**Finding a crystal with a wanted formation energy among crystals that contain tantalum**

The question here is which of 13 crystals that contain tantalum has a formation energy of -0.93 eV/atom, within 0.10 eV/atom. We calculate the formation energy one candidate at a time, with WC in SIESTA.

For reference, the candidates and their mean nearest-neighbour distances from earlier calculations are:

| candidate | mean nearest-neighbour distance (Å) |
|---|---|
| TaWN (P3m1) | 2.141 |
| Ta3Nb (Cmmm) | 2.842 |
| HfTa2C3 (P-3m1) | 2.242 |
| Li2Ta2P3Cl3 (Amm2) | 2.523 |
| Ta3VO10 (Pm) | 1.872 |
| K2TaNbO6 (P4/mmm) | 2.158 |
| TaSbS5 (I4mm) | 2.358 |
| TaNbSb4 (P2/c) | 2.858 |
| TaAlO4 (Pbcn) | 1.894 |
| Sr2TiTaO6 (P4/mmm) | 2.128 |
| TaSbSe5 (I4mm) | 2.500 |
| Ta2W2Te6SeS (Pm) | 2.696 |
| Ta3Al5W2 (P4/mmm) | 2.775 |

In earlier results for crystals that contain tantalum, the formation energy was mostly higher where the mean nearest-neighbour distance was larger. We use that to pick the next candidate.

To begin, we calculate TaAlO4 and obtain -3.08 eV/atom. Below target. Going to a larger mean nearest-neighbour distance, we calculate TaSbSe5 (2.500 Å) and get 0.12 eV/atom. A linear estimate from the last two results points to a mean nearest-neighbour distance of roughly 2.301 Å. We take TaSbS5, at 2.358 Å the nearest one left, and obtain -0.21 eV/atom. The last two results, joined by a straight line, point to a mean nearest-neighbour distance near 2.048 Å. Running Sr2TiTaO6, whose mean nearest-neighbour distance of 2.128 Å is the nearest among those left, gives -3.38 eV/atom. From the last two results, a linear estimate gives a mean nearest-neighbour distance of about 2.306 Å. HfTa2C3, at 2.242 Å, is the closest remaining candidate, and the calculation gives -0.88 eV/atom. This is the crystal we were looking for, and the search ends here.